The task is to find which of 10 crystals of space group P-31m has a mean nearest-neighbour distance of 2.6245 Å, within 0.0300 Å. We shall calculate the mean nearest-neighbour distance with PET-MAD-S 1.6 in UPET 0.3.1, taking one candidate after another. The table below lists the mean atomic mass of each candidate, which is already known.

```
candidate    mean atomic mass (u)
Zr10ZnCdPb6                129.62
PbSb2O6                     60.75
BaSb2O6                     52.98
Ta2C                       124.64
Zr10Al6O                    64.13
Li2HfF6                     34.04
SrSb2O6                     47.46
NbMoN2                      54.22
CaSb2O6                     42.18
Mg5ZnTe6                    79.38
```

Earlier results for crystals of space group P-31m show that those with a higher mean atomic mass mostly have a larger mean nearest-neighbour distance. We use this to guide our choice. The first candidate is CaSb2O6. Its mean nearest-neighbour distance comes out as 2.0430 Å. That falls short of the target, so we choose a candidate with a higher mean atomic mass, namely Mg5ZnTe6 at 79.38 u. The calculation gives 2.9456 Å. Fitting a straight line to the last two results, we expect the target near a mean atomic mass of 66.15 u. We try Zr10Al6O, the nearest remaining candidate at 64.13 u, and get 2.6355 Å. That falls within the tolerance, so the search among the crystals is complete.